### Tuning the density of V3Ga (Pm-3n) through the pressure

Which pressure gives V3Ga (Pm-3n) a density of 7.28 g/cm³? A result within 0.02 g/cm³ counts as a hit. Runs are made with PBEsol in the unnamed code. Settings in between cannot be run. The allowed settings are -2, -1, 0, 0.3, 0.7, 1.5, 3, 5, 7.5 and 10 GPa.

The first run is at 0 GPa. It gives 7.02 g/cm³.

Our value is too low. It is known that pressure raises the density. This points to 3 GPa as the next setting. With 3 GPa, the value is 7.13 g/cm³.

A straight line through the last two runs reaches the target at about 7.09 GPa. The nearest available setting is 7.5 GPa. It gives 7.28 g/cm³.

The result agrees with 7.28 g/cm³ within the tolerance. The search ends after three runs.